Our task is to find a crystal. It should have a work function of 4.40 eV, within 0.10 eV. The candidates are 9 sheets that contain nickel, and we calculate them one by one with PBEsol in VASP.

Earlier calculations give the mean nearest-neighbour distance of each candidate. The table below lists these values.

```
candidate	mean nearest-neighbour distance (Å)
CoNiBr4	2.503
NiCuO4	1.855
NbNiSe4	2.487
CoNiO4	1.854
NiSBr	2.274
NiPS3	2.117
NiBi2Te4	2.862
CrNiBr6	2.431
NiO8F2	1.580
```

The mean nearest-neighbour distance is a good guide here. For sheets that contain nickel, earlier results show that a larger mean nearest-neighbour distance mostly means a smaller work function. We choose candidates with this in mind.

We start with CoNiBr4. The calculation gives 5.73 eV. This result is too high. So we pick a crystal with a larger mean nearest-neighbour distance. We choose NiBi2Te4, whose mean nearest-neighbour distance is 2.862 Å. It gives 4.36 eV. This crystal fits. The search is over.